## Sn3N4 (Fd-3m): band gap against pressure

Question: at which pressure does the band gap of Sn3N4 (Fd-3m) reach 0.81 eV, within 0.03 eV? Calculations with PBE in VASP answer it. Calculations can be done at 0, 3, 6, 9 and 12 GPa and at no other settings.

The first run, at 0 GPa, gives 0.22 eV. The opening run took the outermost setting and fell short of the target. This leaves a single direction open. Moving to 6 GPa gives 0.54 eV.

The linear estimate from the last two runs is about 11.1 GPa, so the next run is at 12 GPa, the nearest setting: 0.81 eV. The result is within tolerance, which ends the search after three runs.